Runs with rev-vdW-DF2 in VASP 6.6.1 are used to find a crystal with a refractive index at 193 nm of 1.51, within 0.03. There are 11 crystals that contain germanium to choose from, and they are calculated one at a time.

Previous calculations provide the band gap of all candidates. The table below lists them.

```
candidate    structure  band gap (eV)
ZnGeSe            P3m1            0.0
GeH4              Pmma            0.0
GeH4        P2_12_12_1            5.6
GeSn3O6             R3            2.6
Ge2O3              R-3            3.0
In2Ge2O5         P-3m1            0.3
Mg2ZnGe3O6          Pm            1.2
Ge3SnO6             R3            2.9
GeH4              C2/c            1.5
PdGeTe3           C2/m            0.0
HgGeSe            P3m1            0.0
```

Among crystals that contain germanium, a larger band gap mostly goes with a higher refractive index at 193 nm. The search uses this to pick candidates.

Candidate 1 is ZnGeSe, with a refractive index at 193 nm of 1.14. The target is higher than this. A larger band gap is needed. Mg2ZnGe3O6, with 1.2 eV, yields 1.84. A straight line through the last two results puts the target at a band gap of about 0.6 eV. Among the remaining candidates, In2Ge2O5 comes nearest, at 0.3 eV. It gives 1.51. The result matches the target of 1.51 within the tolerance. The search ends with this crystal.